Question: which of 12 crystals of the NiAs type has a Fermi velocity of 7.0 ×10⁵ m/s, within 0.2 ×10⁵ m/s? We calculate the Fermi velocity one candidate at a time, using PBE in FLEUR. The crystal structures were relaxed beforehand with PBEsol.

The table below gives the known mean atomic mass of each candidate.

| candidate | mean atomic mass (u) |
|---|---|
| ScTe | 86.3 |
| GaAs | 72.3 |
| HfN | 96.2 |
| TiSi | 38.0 |
| BiSb | 165.4 |
| MnSe | 67.0 |
| CrSe | 65.5 |
| AlAg | 67.4 |
| MnS | 43.5 |
| MoN | 55.0 |
| SnSe | 98.8 |
| HgTe | 164.1 |

In earlier results for crystals of the NiAs type, candidates whose mean atomic mass is higher mostly have a Fermi velocity that is higher. We rely on this when choosing.

1. The search begins with HfN, which gives 5.7 ×10⁵ m/s.
2. Below target. The next choice is SnSe, with a higher mean atomic mass of 98.8 u. Its result is 6.3 ×10⁵ m/s.
3. The value falls short. HgTe has a higher mean atomic mass, namely 164.1 u. We calculate it and get 7.1 ×10⁵ m/s.

This crystal meets the target of 7.0 ×10⁵ m/s within the tolerance. We stop here, after three runs.